Aim of this experiment: find, among 11 crystals with the antifluorite structure, one with a band gap of 0.7 eV (tolerance 0.1 eV). Method: LDA in FLEUR, one candidate after the other. Before these calculations, all structures were relaxed with PBEsol.

Before the search, the mean atomic mass of each candidate is available. The values are these:

```
candidate  mean atomic mass (u)
Pt2Si                     139.4
Mg2Si                      25.6
Li2Se                      31.0
Mg2Sn                      55.8
K2S                        36.8
Ca2Pb                      95.8
Pd2Si                      80.3
Rb2S                       67.7
Li2S                       15.3
Mg2C                       20.2
Ni2Si                      48.5
```

For crystals with the antifluorite structure, earlier results indicate that the band gap is mostly smaller when the mean atomic mass is higher. The next candidate is chosen with this in mind. Run 1: Ni2Si, which gives 0.0 eV. That is too low, so a crystal with a lower mean atomic mass is next: Mg2Si, with a mean atomic mass of 25.6 u. It gives 0.2 eV. Too low. The next candidate should have a lower mean atomic mass, so we take Li2S, whose mean atomic mass is 15.3 u. Result: 3.2 eV. From a linear estimate through the two most recent results, the target should lie at a mean atomic mass of about 23.9 u. The next candidate is Mg2C, with 20.2 u, and it gives 0.8 eV. Hence this crystal is the one we set out to find, and the search ends.